The goal is a mean nearest-neighbour distance of 2.144 Å for Ba2ZrTiO6 (Fm-3m), with a tolerance of 0.001 Å. We vary the biaxial strain in the (110) plane and calculate each case with PBEsol in the unnamed code. The available settings are limited to -1.6, -0.8, 0, +0.8 and +1.6 %. Other settings cannot be computed.

Our first run is at 0 %. It yields 2.169 Å. Here the result is too high. Since stretching a crystal usually moves its atoms apart, we can tell where to look rather than guess. The next run uses −1.6 %, and it yields 2.144 Å. We are now within the tolerance, and the search is complete.